## A target minimum direct gap among crystals of space group R3m

Which of 12 crystals of space group R3m has a minimum direct gap of 0.404 eV, within 0.100 eV? We calculate minimum direct gap for one candidate at a time, at the MS2 level with GPAW. The structures used here come from relaxations with PBE.

The mean atomic mass of each candidate is already known and listed below.

```json
[
  {"candidate": "GeSiC2", "mean atomic mass (u)": 31},
  {"candidate": "LiGaSe2", "mean atomic mass (u)": 59},
  {"candidate": "ScAlN2", "mean atomic mass (u)": 25},
  {"candidate": "Al2AsP", "mean atomic mass (u)": 40},
  {"candidate": "GaAlSb2", "mean atomic mass (u)": 85},
  {"candidate": "CuInS2", "mean atomic mass (u)": 61},
  {"candidate": "YAlN2", "mean atomic mass (u)": 36},
  {"candidate": "AlInAs2", "mean atomic mass (u)": 73},
  {"candidate": "B2PN", "mean atomic mass (u)": 17},
  {"candidate": "ZnHgS2", "mean atomic mass (u)": 83},
  {"candidate": "GaBSbAs", "mean atomic mass (u)": 69},
  {"candidate": "NaLiBrCl", "mean atomic mass (u)": 36}
]
```

Among crystals of space group R3m, a higher mean atomic mass has mostly gone with a smaller minimum direct gap in earlier results. The choice of candidates follows this trend.

1. First in line is B2PN, with a minimum direct gap of 1.847 eV.
2. Since the value is too high, Al2AsP is tried next, having a higher mean atomic mass of 40 u. It yields 2.627 eV.
3. With Al2AsP, the rule of thumb based on mean atomic mass fails, and the result moves away from the target. The search continues. Next is AlInAs2, whose mean atomic mass of 73 u is higher. Its result is 0.810 eV.
4. Following a straight line through the last two results points to a mean atomic mass of roughly 80 u. The nearest candidate, ZnHgS2 with 83 u, gives 0.635 eV.
5. A higher mean atomic mass is needed, and GaAlSb2 (85 u) is calculated next, returning 0.498 eV.

With this, the crystal sought is found after five runs.